## Searching crystals that contain aluminium for a chosen minimum direct gap

The task is to find, among 15 crystals that contain aluminium, a crystal whose minimum direct gap is 0.7 eV, to within 0.1 eV. Each candidate is calculated in turn with PBEsol in SIESTA. The following table shows the volume per atom of the candidates, as found in earlier calculations.

\begin{tabular}{lrr}
\hline
candidate & structure & volume per atom (Å³) \\
\hline
Al2CO & P-4m2 & 11.2 \\
LiAlO2 & R3m & 10.1 \\
Al2GaIn3N6 & Cm & 13.2 \\
Mg2TaAlO6 & Fm-3m & 10.9 \\
AlGaIn4P6 & Cm & 23.9 \\
Al5As3P2 & I-4m2 & 22.2 \\
Al3Ga3As5P & P3m1 & 22.7 \\
Al3SbAsP & P3m1 & 24.4 \\
LuTa2AlSe8 & Cm & 25.8 \\
Y3AlO6 & Cm & 13.9 \\
YAlO3 & P6\_3/mmc & 11.8 \\
Al2GaInO6 & P-3m1 & 10.4 \\
GaAl3N4 & R-3m & 8.7 \\
LaAlO3 & P3m1 & 12.9 \\
BaZrAl2O6 & P4/mmm & 10.5 \\
\hline
\end{tabular}

In earlier results for crystals that contain aluminium, the volume per atom and the minimum direct gap have mostly moved in opposite directions, so that a larger volume per atom usually means a smaller minimum direct gap. We follow this pattern when choosing the next candidate.

For the first candidate, Al2GaInO6, the minimum direct gap is 2.6 eV.

This is above the target. A larger volume per atom should help. Al5As3P2 has a volume per atom of 22.2 Å³, and its result is 1.5 eV.

Too high. LuTa2AlSe8, with a larger volume per atom of 25.8 Å³, comes next. It yields 0.4 eV.

A linear estimate from the two most recent results suggests a volume per atom of roughly 24.8 Å³. The closest candidate left is Al3SbAsP, at 24.4 Å³, which yields 0.7 eV.

That is close enough to 0.7 eV, and the search ends with this crystal.